Volume per atom of MoB (Cmcm) as a function of strain along [010] under uniaxial stress

A series of PET-MAD-S 1.6 calculations with UPET 0.3.1 was used to identify the strain along [010] under uniaxial stress at which the volume per atom of MoB (Cmcm) comes to 10.353 Å³, within 0.008 Å³. Calculations are available only at the following settings: -1.6, -0.8, 0, +0.8 and +1.6 %.

The search started at −0.8 % with a result of 10.273 Å³. It is known that stretching a crystal usually gives it more volume. As the value so far was too low, the search moved to 0 %, where the result was 10.314 Å³. Drawing a straight line through the two most recent runs gives an estimate of about +0.76 %. The nearest setting available is +0.8 %, which yields 10.357 Å³. This lies within the tolerance of the target value, and the search therefore stops here.